**Setting the density of CdSe (wurtzite) by pressure**

For CdSe (wurtzite), which pressure gives a density of 5.38 g/cm³ within 0.05 g/cm³? Calculations with PBEsol in the unnamed plane-wave code answer this. We can run at -2, -1, 0, 0.9, 2.1, 4.5, 9, 15, 22.5 and 30 GPa and at no other setting.

At 0 GPa, the first calculation gives 5.65 g/cm³.

The value so far is too high. Since pressure raises the density, the next setting is -2 GPa. It gives 5.41 g/cm³.

The target was 5.38 g/cm³. This result is within the tolerance, so the search stops.